Matching a required Young's modulus among crystals of space group P1

Task: find which of 11 crystals of space group P1 has a Young's modulus of 190.51 GPa, within 7.00 GPa. Young's modulus is calculated one candidate at a time with PET-OMat-S in UPET.

Earlier calculations give the mean nearest-neighbour distance for each candidate:

```
candidate,mean nearest-neighbour distance (Å)
Pt8SeS7,2.34
MgZn3Ge2Sn2N8,1.97
CsRbSn4Br5Cl5,2.83
Al2TeSe2,2.44
Fe4Sb3AsS4,2.30
Y2AlGa3N6,1.99
Mg4HfSi2SnN8,1.88
Mg3ZnSi4N8,1.83
ZrHfNbNiSi4,2.48
AlGa10InSb8As4,2.59
ZnAg2HgAs2S6,2.36
```

Among crystals of space group P1, a larger mean nearest-neighbour distance has mostly gone with a lower Young's modulus in earlier results. The search uses this to choose candidates.

1. Pt8SeS7 is calculated first and gives 130.97 GPa.
2. The value is too low. Y2AlGa3N6, whose mean nearest-neighbour distance is smaller at 1.99 Å, gives 171.98 GPa.
3. A straight line through the last two results puts the target at a mean nearest-neighbour distance of about 1.83 Å. Closest among those left is Mg3ZnSi4N8 (1.83 Å), which gives 269.16 GPa.
4. Estimating linearly, the target corresponds to a mean nearest-neighbour distance of about 1.96 Å. MgZn3Ge2Sn2N8, at 1.97 Å, is run next and gives 188.70 GPa.

This is close enough to 190.51 GPa. The crystal sought has been found after four runs.